**Mean nearest-neighbour distance of Ga3In5N8 (P-4) as a function of biaxial strain in the (001) plane**

For Ga3In5N8 (P-4), which biaxial strain in the (001) plane gives a mean nearest-neighbour distance of 2.0465 Å within 0.0005 Å? Calculations with PBE in VASP decide. Restriction: the setting is limited to -0.5, 0, +0.5 and +1 %.

First result, at 0 %, is 2.0454 Å.

The value so far is too low. Since stretching a crystal usually moves its atoms apart, the next setting is +1 %, on the side this indicates. It gives 2.0508 Å.

Target bracketed by 0 % and +1 %. Next: +0.5 %, giving 2.0480 Å.

The available settings do not reach 2.0465 Å within the tolerance. The bracketing neighbours are 0 % and +0.5 %, and the closer of the two is 0 %, with 2.0454 Å. Joining the two results by a straight line, the target corresponds to about +0.21 %.